In this example, the question is at which strain along [100] under uniaxial stress the mean nearest-neighbour distance of CaCdS2O8 (Amm2) reaches 1.6272 Å, within 0.0010 Å. To answer it, we run calculations with SevenNet-0 in SevenNet 0.13.0. Keep in mind that runs can only be done at the following settings: -1.2, 0, +1.2 and +2.4 %.

The first calculation, at +2.4 %, gives 1.6479 Å. So far the value is too high. Since stretching a crystal usually moves its atoms apart, the next setting should lie on the side this points to, so we try +1.2 %. It gives 1.6407 Å. From the last two runs, a linear estimate puts the target at roughly -1.1 %. We take -1.2 %, the nearest available setting, and obtain 1.6268 Å. That is within the tolerance of the target, so the search is finished.